A target elastic constant C13 among crystals that contain lead

The target is an elastic constant C13 of 34.0 GPa with a tolerance of 3.0 GPa, among 11 crystals that contain lead. Calculations use SevenNet-l3i5 in SevenNet 0.13.0, one candidate at a time. Known mean nearest-neighbour distances from earlier calculations, one per candidate:

| candidate | mean nearest-neighbour distance (Å) |
|---|---|
| CdFeIrPb (P4mm) | 2.7883 |
| Nb3SnPb2O9 (P4/mmm) | 2.2204 |
| Li2PbTeO6 (R3) | 1.9935 |
| Li4In2SnPb (R-3m) | 2.9527 |
| BaHf2PbO6 (P4/mmm) | 2.2573 |
| Ba2HfPbO6 (P4/mmm) | 2.2877 |
| Si3Pb3N8 (R3) | 1.8505 |
| Ba2RuPbO6 (P4/mmm) | 2.2242 |
| Cd5PbSe3S3 (P3m1) | 2.6338 |
| CdPtPb (P4/nmm) | 2.8808 |
| CdPbSe2 (R-3m) | 2.9453 |

Earlier calculations on crystals that contain lead show mean nearest-neighbour distances and elastic constants C13 mostly moving in opposite directions: a larger mean nearest-neighbour distance tends to come with a lower elastic constant C13. The search relies on this. The first candidate is Ba2RuPbO6, with an elastic constant C13 of 52.6 GPa. Since the value exceeds the target, we pick Ba2HfPbO6, with a larger mean nearest-neighbour distance of 2.2877 Å. Its result is 66.4 GPa. Contrary to what its mean nearest-neighbour distance suggests, the value for Ba2HfPbO6 moved away from the target. Factors other than the mean nearest-neighbour distance matter, and the search goes on. To bring the value down, the next choice has a larger mean nearest-neighbour distance: Cd5PbSe3S3, with 2.6338 Å, giving 34.1 GPa. With this result, the crystal fits the target of 34.0 GPa, and no further candidates are needed. The search took three runs.